**Screening crystals that contain germanium by effective hole mass**

Question: which of 10 crystals that contain germanium has an effective hole mass of 0.9 mₑ, within 0.1 mₑ? The effective hole mass is calculated one candidate at a time with LDA in VASP 6.6.1. Structures were relaxed beforehand with rVV10. Each candidate's band gap is already known from earlier calculations, as listed below.

| candidate | structure | band gap (eV) |
|---|---|---|
| GeSe | Pnma | 0.8 |
| Ge4Sn4TeSe7 | Pm | 0.6 |
| Ge3Sn2Pb3Te2Se6 | Cm | 0.7 |
| ZnGeO2 | P4/nmm | 1.1 |
| Ge2SeS | P2_1/m | 1.0 |
| MgGeO2 | P4/nmm | 1.4 |
| Ge4SnTe4S | R3m | 0.6 |
| GeSn2Pb5Te2Se6 | Cm | 0.7 |
| Ge2BrN | Pmn2_1 | 0.9 |
| HfGe3Sn2O9 | P4mm | 1.5 |

For crystals that contain germanium, earlier results link band gap and effective hole mass: where the band gap is larger, the effective hole mass is mostly larger as well. This sets the order of the search.

The first candidate is MgGeO2. Its effective hole mass comes out as 1.1 mₑ. Too high. ZnGeO2, whose band gap is 1.1 eV, is smaller in band gap and gives 0.9 mₑ. This crystal matches the target within the tolerance, which ends the search after two runs.